Which strain along [001] under uniaxial stress puts the mean nearest-neighbour distance of W (bcc) at 2.763 Å, within 0.001 Å? Calculations with rVV10 in VASP settle it. Runs are only available at -3, -2, -1 and 0 %.

The first run, at -2 %, gives 2.767 Å.

The value is too high, and since stretching a crystal usually moves its atoms apart, the next run uses -3 %. It gives 2.763 Å.

That meets the target of 2.763 Å within the tolerance, so no further runs are needed.